Which of 10 crystals of space group Pmn2_1 that contain selenium has a band gap of 0.7 eV, within 0.1 eV? We calculate the band gap candidate by candidate with LDA in GPAW. We take the crystal structures as relaxed with PBEsol and do not relax them again. The candidates and their known mean atomic mass are:

| candidate | mean atomic mass (u) |
|---|---|
| Al2SeS | 41 |
| CdSeO4 | 43 |
| Zn2TeSe | 84 |
| In2SeS | 85 |
| MgZnSe2 | 62 |
| CdPbSe2 | 119 |
| MgCuSe2 | 61 |
| Ga2SeS | 63 |
| LiBiTeSe | 106 |
| Zn2SeS | 60 |

Among crystals of space group Pmn2_1 that contain selenium, a higher mean atomic mass has mostly gone together with a smaller band gap in earlier results, and the search makes use of this.

The first candidate is Ga2SeS, and its band gap comes out as 1.5 eV. Since the result is too high, we go to a higher mean atomic mass: In2SeS, at 85 u, gives 0.5 eV. A straight line through the two latest results points to a mean atomic mass near 81 u. Of the candidates left, Zn2TeSe (84 u) fits best. It gives 0.7 eV. That is within the tolerance, so the search has found its crystal.